The change in volume per atom of BaSrZr2O6 (P4/mmm) is to be brought to -3.312 %, within 0.100 %, by choosing the pressure. Each run is a PBEsol calculation in Quantum ESPRESSO 7.5. The runs are restricted to 1.5, 3, 4.5 and 6 GPa, and no other settings are available.

The first run, at 1.5 GPa, gives -0.892 %. The first run, at the outermost setting, gave a value that is too high. With that, the search can only move in one direction. Next comes 3 GPa, with a result of -1.731 %. A straight line through the last two runs reaches the target at about 5.8 GPa. The nearest available setting is 6 GPa, which gives -3.335 %. That lies within the tolerance, and the search is complete after three runs.